The strain along [100] under uniaxial stress at which the volume per atom of MgZn5O6 (Cm) reaches 12.33 Å³, within 0.01 Å³, is sought. It is determined by calculations with MACE-MPA-0 in MACE. Runs are limited to the following settings: -3, -2, -1 and 0 %.

The initial run is carried out at 0 % and gives 12.37 Å³.

A value that is too high has been obtained up to this point. Given that stretching a crystal usually gives it more volume, the next run is made at -1 %. The result is 12.33 Å³. Accordingly, -1 % is the setting sought, with a value of 12.33 Å³.